At which biaxial strain in the (001) plane does W (bcc) have a mean nearest-neighbour distance of 2.7112 Å, to within 0.0020 Å? We address this with EAM calculations in LAMMPS. Only the settings -4.5, -3, -1.5 and 0 % were available for the runs.

Run one is at 0 %, with a result of 2.7408 Å. The result so far is too high. It is known that stretching a crystal usually moves its atoms apart. The next run therefore uses -3 %. It gives 2.7113 Å. This value meets the target of 2.7112 Å within the tolerance. The search is complete.